### Finding the strain along [111] under uniaxial stress that gives K3AuO (Pm-3m) the volume per atom we want

Our goal here is a volume per atom of 28.760 Å³ for K3AuO (Pm-3m), within 0.010 Å³. We vary the strain along [111] under uniaxial stress and calculate each setting with r2SCAN in VASP 6.6.1. The settings we can actually compute are 0, +0.8, +1.6 and +2.4 %, and that is the full list.

Our first try is at 0 %, and it comes out at 28.589 Å³.

Right now we are too low. Here the physics helps: stretching a crystal usually gives it more volume. That points us to +1.6 %, which gives 28.767 Å³.

We are within the tolerance now, so we can stop. In total it takes two runs.